This search asks at which biaxial strain in the (10-10) plane PtRh (R-3m) reaches a density of 17.145 g/cm³, within 0.030 g/cm³. SIESTA with PBE supplies the values. Only the settings -4.5, -3, -1.5 and 0 % are available for a run, and the search stays within them.

We start at 0 % and obtain 16.663 g/cm³.

So far the value is too low. We know that stretching a crystal usually lowers its density. This points to -3 % as the next setting, and it yields 17.143 g/cm³.

This lies within the tolerance, so the search stops after two runs.